The task is to find the biaxial strain in the (0001) plane at which TiSn2S6 (P-3m1) has a volume per atom of 21.592 Å³, within 0.040 Å³. The runs use PBE+D3(BJ) in VASP 6.6.1. Only the following settings are available: -1.6, -0.8, 0, +0.8 and +1.6 %.

To begin, 0 % is tried, giving 21.148 Å³. The value so far is too low. Since stretching a crystal usually gives it more volume, the next setting is +0.8 %, which gives 21.363 Å³.

Next comes +1.6 %, the available setting nearest to +1.65 %, where a straight line through the last two runs reaches the target. It gives 21.572 Å³. The search therefore ends here, after three runs, with a result close enough to 21.592 Å³.